# Search for the pressure that gives HfSn3O8 (P-4m2) a target minimum direct gap

At which pressure does HfSn3O8 (P-4m2) have a minimum direct gap of 1.66 eV? A deviation of up to 0.03 eV is accepted. The search uses PBE calculations run in SIESTA. No runs can be made at settings other than 0, 4, 8 and 16 GPa.

Run 1: 0 GPa. Result: 1.12 eV. Run 1 used the outermost setting. The value was below the target. Settings past this end do not exist. The search therefore continues inward with 8 GPa. This run gives 1.42 eV. Drawing a straight line through the last two runs puts the target at about 14.4 GPa. The run is made at 16 GPa, as close as possible. It gives 1.68 eV. The condition is fulfilled. No further runs are needed.